What we want is the strain along [010] under uniaxial stress at which SiGe2SnO8 (Cmmm) has a volume per atom of 9.844 Å³, give or take 0.010 Å³. To find it, we run rigid-ion Morse calculations in LAMMPS 22 Jul 2025. Here the choice is fixed in advance: a run is possible at -1.6, -0.8, 0, +0.8 and +1.6 % and at no other setting.

Starting with +0.8 %, the result is 9.794 Å³.

Here is the reasoning. The value is too low, and stretching a crystal usually gives it more volume. Following that, we pick +1.6 % and get 9.845 Å³. Close enough to 9.844 Å³, and the search ends after two runs.